Calculations with PBEsol, carried out in GPAW 26.7.0, are used to find the strain along [100] under uniaxial stress at which Al2SbP (P-4m2) has a volume per atom of 24.255 Å³, to within 0.020 Å³. At settings other than -2, -1, 0, +1 and +2 %, no runs could be done.

Starting at +1 %, one obtains 24.605 Å³. The current result is too high, and stretching a crystal usually gives it more volume. This fixes the side on which the next setting is chosen. At 0 % the calculation gives 24.491 Å³.

By a linear estimate based on the last two runs, the target lies at about -2.1 %. The next run is therefore at -2 %, with the result 24.250 Å³. Since this value satisfies the tolerance, the search terminates after three runs.